## A wanted substitution energy and where to find it among oxygen-doped crystals that contain phosphorus

Using PBEsol in the unnamed code, we calculate the substitution energy of 12 oxygen-doped crystals that contain phosphorus one at a time until we find one that reaches -0.4 eV within 0.1 eV. Earlier calculations provide the change in volume per atom for each of the candidates, and we collect these values in the table that follows.

\begin{tabular}{lrrr}
\hline
candidate & crystal structure & defect & change in volume (\%) \\
\hline
Al2In2PN3 & Cm & O-doped, cell of 32 atoms & 1.05 \\
AlGa5P3N3 & P3m1 & O-doped, cell of 36 atoms & 2.19 \\
AlGaSbP & R3m & O-doped, cell of 28 atoms & 0.82 \\
Ta2WMoP4 & Amm2 & O-doped, cell of 24 atoms & -1.65 \\
AlGa3P2N2 & Cm & O-doped, cell of 32 atoms & 0.91 \\
Ga6PN5 & Cm & O-doped, cell of 24 atoms & 1.31 \\
PH4F & P6\_3mc & O-doped, cell of 36 atoms & 0.86 \\
B3PC6N2 & P1 & O-doped, cell of 48 atoms & 0.98 \\
NbAsP & C2/m & O-doped, cell of 36 atoms & -1.36 \\
Mo3P2C & R32 & O-doped, cell of 24 atoms & 0.51 \\
Cu4SnP10 & R3m & O-doped, cell of 30 atoms & -2.02 \\
WP & WC type & O-doped, cell of 36 atoms & -0.66 \\
\hline
\end{tabular}

Among oxygen-doped crystals that contain phosphorus, a larger change in volume per atom has mostly gone together with a lower substitution energy in earlier results. We use this trend to decide which candidate to try next.

The search opens with O-doped Ta2WMoP4, whose calculated substitution energy is 0.0 eV. As the last result is too high, we pick O-doped NbAsP, whose change in volume per atom of -1.36 % is larger, and find -0.4 eV. That falls within the tolerance, so the search ends here with this crystal after two runs.